At what thickness of a film with (11-20) faces does the band gap of AlBN2 (P3m1) reach 2.732 eV, to within 0.030 eV? This is answered with a series of LAK calculations in VASP 6.6.1. Structural relaxation was carried out separately, using PBEsol, before the properties were calculated. Runs are possible at 4.3, 5.7, 7.1 and 8.6 Å and at no other setting.

The first run, at 8.6 Å, gives 3.054 eV.

The first run used a setting at the end of the available range, and its result was too high. Only settings on one side therefore remain, and the next to try is 7.1 Å, which gives 2.824 eV.

Since the value has moved towards the target but not reached it, 4.3 Å is tried next, with a result of 2.387 eV.

The runs at 4.3 Å and 7.1 Å fall on either side of the target. A run at 5.7 Å, which lies between them, yields 2.746 eV.

That is within the tolerance of the target value, and no further runs are needed.